Looking through films with (11-20) faces that contain germanium for the right electron affinity

Which of the 13 films with (11-20) faces that contain germanium has an electron affinity of 3.235 eV, give or take 0.050 eV? I checked one candidate at a time with r2SCAN calculations in the unnamed plane-wave code. For each candidate, the band gap is known from previous calculations:

\begin{tabular}{lrrr}
\hline
candidate & crystal structure & film & band gap (eV) \\
\hline
Ge2Pb3Te5(11-20) & – & 11 Å, Ge at the surface & 0.2 \\
MgGeN2(11-20) & P3m1 & 16.0 Å & 1.0 \\
Si3GeSnC3(11-20) & P3m1 & 8.3 Å & 0.3 \\
SnGeSiC(11-20) & R3m & 3.8 Å & 1.1 \\
CdGeAsP(11-20) & R3m & 8.1 Å & 0.4 \\
SiGe(11-20) & P-6m2 & 9.8 Å, H-capped & 1.5 \\
Al8SiGeC4(11-20) & – & 7 Å, Ge at the surface & 0.5 \\
GeSn5C4(11-20) & R3m & 3.7 Å & 0.9 \\
SiGe3Sn2(11-20) & P3m1 & 6.3 Å, H-capped & 1.5 \\
ZrGe2O6(11-20) & P-31m & 9.8 Å & 4.2 \\
GeSnSeS(11-20) & R3m & 8.0 Å & 1.1 \\
GeSn(11-20) & P3m1 & 8.6 Å, H-capped & 0.8 \\
Ge3Sn(11-20) & P3m1 & 8.3 Å, H-capped & 1.4 \\
\hline
\end{tabular}

To choose, I relied on what earlier results show for films with (11-20) faces that contain germanium: where the band gap is larger, the electron affinity is mostly smaller. The first candidate was Ge3Sn(11-20), and its electron affinity came out as 3.377 eV. Too high, so I picked SiGe(11-20), whose band gap of 1.5 eV is larger. Its result was 3.242 eV. That puts it within the tolerance, so I stopped the search with this crystal.